For Li2TaNbO6 (C2), the biaxial strain in the (001) plane is varied until the volume per atom comes within 0.060 Å³ of 12.048 Å³, with each setting calculated in VASP at the PBE level. Calculations can be performed only at -4.5, -3, -1.5 and 0 %.

The search is started at 0 %, where 12.539 Å³ is found.

So far the result is too high. It is known that stretching a crystal usually gives it more volume. The search is therefore moved to -3 %, and 11.676 Å³ is obtained.

A linear estimate places the target at about -1.7 %. Since -1.5 % is the nearest setting available, the next run is made there, with a result of 12.079 Å³.

This is within the tolerance around the target of 12.048 Å³, and the search is ended after three runs.

A complete record of the runs is given in the following table, ordered as they were performed.

\begin{tabular}{lr}
\hline
strain (\%) & volume per atom (Å³) \\
\hline
0 & 12.539 \\
-3 & 11.676 \\
-1.5 & 12.079 \\
\hline
\end{tabular}